### Ti2SiPb (P-6m2): adjusting biaxial strain in the (0001) plane to reach a required density

In this example, runs with PET-OMat-S in UPET are made at different settings of biaxial strain in the (0001) plane until the density of Ti2SiPb (P-6m2) lies within 0.005 g/cm³ of 6.980 g/cm³. Only the settings -1.5, -1, -0.5 and 0 % can be computed.

Starting at 0 %, the calculation gives 6.887 g/cm³. Result so far: too low. Physical basis for the next step: stretching a crystal usually lowers its density. Next setting: -1 %, giving 6.947 g/cm³. A straight line through the last two runs reaches the target at about -1.55 %. The nearest available setting is -1.5 %, which gives 6.979 g/cm³. Since this value is within the tolerance, no further run is needed. In total, the search took three runs.

The table below lists all runs described above, in the order in which they were made.

```
strain (%)  density (g/cm³)
0                     6.887
-1                    6.947
-1.5                  6.979
```